Finding the strain along [001] under uniaxial stress that gives GeSnSb4Te8 (Cm) the wanted uniaxial stress

The question here is which strain along [001] under uniaxial stress gives GeSnSb4Te8 (Cm) a uniaxial stress of 0.6 GPa, within 0.1 GPa, and we settled it with PET-MAD-S 1.6 calculations in UPET 0.3.1. The available runs are restricted to -2, -1, +1 and +2 %, and intermediate settings were not computed.

The first run, at −1 %, gives −0.5 GPa.

It is known that more stretching needs more tensile stress. As the value so far is too low, the search turned to +1 %, where the result was 0.6 GPa.

With this the target of 0.6 GPa is met within the tolerance, and the search is complete.